# Matching a required Young's modulus within crystals that contain calcium

The task is to find, among 13 crystals that contain calcium, one whose Young's modulus equals 196.4 GPa within 5.0 GPa. Each candidate is calculated in turn with GPAW 26.7.0 at the PBEsol level.

The table below lists the candidates together with their formation energy, as obtained in earlier calculations.

```
candidate           formation energy (eV/atom)
Rb2Ca2BrCl5 (Cmmm)                     -2.2629
CaMgGe2O6 (R-3)                        -2.2895
CaLiSb (P4/nmm)                        -0.9418
Ca2MgTe3 (P-3m1)                       -1.3589
Ca2TeSe (P4/mmm)                       -1.8139
Ca3ZnO4 (Pm-3m)                        -2.5412
CaMgTe2 (P3m1)                         -1.0471
CaAlPO (P6_3mc)                        -1.9344
NaCaO2 (P4/mmm)                        -1.8016
Ca3SnTe4 (Pm-3m)                       -1.2858
CaMoS4 (I4_1/a)                        -0.8761
CaTe (rock salt)                       -1.6453
Ca2Mg3CdSb4 (Cm)                       -0.6626
```

Among crystals that contain calcium, those with a higher formation energy have mostly been found to have a lower Young's modulus. The choice is guided accordingly. The first candidate is Ca2MgTe3, and its Young's modulus comes out as 64.7 GPa. Since the result is too low, a lower formation energy is required. The candidate Ca3ZnO4 (-2.5412 eV/atom) gives 197.0 GPa. The search is ended here, since this crystal is the one sought. It was found after two runs.